To find the biaxial strain in the (0001) plane at which SiO2 (P3_121) has a volume per atom of 12.48 Å³ (within 0.05 Å³), I ran a series of PW91 calculations in SIESTA. Please keep in mind that only -2.4, -1.2, 0, +1.2 and +2.4 % can be computed. Intermediate settings are not accessible.

At 0 %, the calculation gives 12.79 Å³. Because stretching a crystal usually gives it more volume, and the current value is too high, the appropriate next step is −2.4 %. The run there gives 12.26 Å³.

Drawing a straight line through the two most recent points puts the target near −1.4 %, so the next run is at −1.2 %, the closest setting available, and it yields 12.51 Å³. That is close enough to the target of 12.48 Å³, and the search concludes after three runs.

Below is a summary of every run mentioned above, listed in the order in which it was made.

```
strain (%)  volume per atom (Å³)
0                          12.79
−2.4                       12.26
−1.2                       12.51
```